We have 12 crystals of space group P4/mcc that contain oxygen and want the one with a lattice parameter a of 5.4693 Å, allowing 0.0100 Å. The lattice parameter a is calculated with PBEsol in VASP for one candidate at a time. Each candidate comes with a known mean atomic mass, shown in this table.

| candidate | mean atomic mass (u) |
|---|---|
| La2AlGaO6 | 47.05 |
| ZrTiPb2O6 | 64.95 |
| Sr2ZrSnO6 | 48.12 |
| Sr2HfSnO6 | 56.84 |
| La2ScAlO6 | 44.58 |
| Sr2ZrHfO6 | 54.09 |
| Sr2HfTiO6 | 49.76 |
| Sr2TaAlO6 | 47.92 |
| Sr2MgWO6 | 47.94 |
| Sr2TaGaO6 | 52.19 |
| Sr2NbRuO6 | 46.52 |
| Sr2GaSbO6 | 46.27 |

For crystals of space group P4/mcc that contain oxygen, a higher mean atomic mass mostly goes with a larger lattice parameter a, according to earlier results. This helps us decide which candidate to try.

1. Our first run is for La2AlGaO6, which gives 5.3890 Å.
2. Too low. Next is Sr2TaGaO6, whose mean atomic mass is higher, at 52.19 u. Its result is 5.5490 Å.
3. Fitting a straight line through the last two results, the target lies near a mean atomic mass of 49.63 u. So we try Sr2HfTiO6, with a mean atomic mass of 49.76 u, and obtain 5.5898 Å.
4. With Sr2HfTiO6, the result moved the wrong way. The rule of thumb does not always hold, so other things besides the mean atomic mass matter. The search continues. We need a lower result, which points to a lower mean atomic mass. Sr2TaAlO6, with 47.92 u, gives 5.4722 Å.

This lies within the tolerance of the target, so we have found our crystal.